For GaIn4Sb5 (Imm2), the share of Sb replaced by As giving a density of 5.348 g/cm³ within 0.005 g/cm³ is sought by calculation (PET-OMat-S, UPET). Runs can be set up at 0, 40, 60, 80 and 100 %. Intermediate settings are not possible.

The first calculation, at 100 %, yields 5.279 g/cm³.

The starting setting was the end of the available range, and its value was too low. The search can move in one direction only. Next: 80 %, giving 5.318 g/cm³.

Straight-line estimate: 65 %. Next run at the nearest available setting, 60 %. Result 5.350 g/cm³.

That meets the target 5.348 g/cm³ within tolerance. Search stopped after three runs.